A crystal with the wanted maximum zone-centre phonon frequency without LO shift among crystals that contain oxygen

Which of these 14 crystals that contain oxygen has a maximum zone-centre phonon frequency without LO shift of 708.5 cm⁻¹, within 10.0 cm⁻¹? The maximum zone-centre phonon frequency without LO shift is calculated with PET-OMat-S in UPET 0.3.1, one candidate at a time.

Earlier calculations have already provided the mean nearest-neighbour distance for all candidates. They are:

```
candidate	structure	mean nearest-neighbour distance (Å)
CoAgO2	P6_3/mmc	1.97
Ca3Mn2O8	R-3m	1.84
CaIr2O6	P-31m	2.03
KHf2BiO6	Pmm2	2.15
TiTa2MoO8	Imm2	2.01
BaMoB2O6	R-3	1.59
TaV4FeO12	Cmmm	1.94
BaY2PdO5	Immm	2.23
TaVO4	Cmc2_1	1.94
NaW3O9	P6/mmm	2.00
Ca2HfPtO6	C2/m	2.12
HfWO5	Pmn2_1	1.92
AlCuO2	R-3m	1.89
CdSnSeO2	P4/mmm	2.33
```

Earlier results for crystals that contain oxygen show that those with a larger mean nearest-neighbour distance mostly have a lower maximum zone-centre phonon frequency without LO shift. This helps decide which candidate to try next.

The search begins with Ca3Mn2O8, at 871.0 cm⁻¹. Since that is too high, we pick TiTa2MoO8, whose mean nearest-neighbour distance is larger at 2.01 Å. Its result is 756.9 cm⁻¹. Going by a linear estimate through the last two results, the target needs a mean nearest-neighbour distance of about 2.08 Å. Next is Ca2HfPtO6, closest at 2.12 Å, which gives 699.8 cm⁻¹. This crystal is the one we were after, and the search ends.